**The gap between filled and empty levels of MgZnO2 (P-6m2) as a function of share of O replaced by N**

The goal is a gap between filled and empty levels of 1.74 eV for MgZnO2 (P-6m2), within 0.09 eV. We vary the share of O replaced by N and calculate with r2SCAN in VASP. Calculations are available only at 0, 6.25, 12.5 and 25 %.

The search begins at 25 %, with a result of 0.00 eV.

The search began at an end of the available settings. That result falls short of the target. The next candidate is 6.25 %, on the only side left. It yields 0.37 eV.

The last step went the right way but not far enough. The next run, at 0 %, gives 1.79 eV.

The tolerance is met, and the search ends here.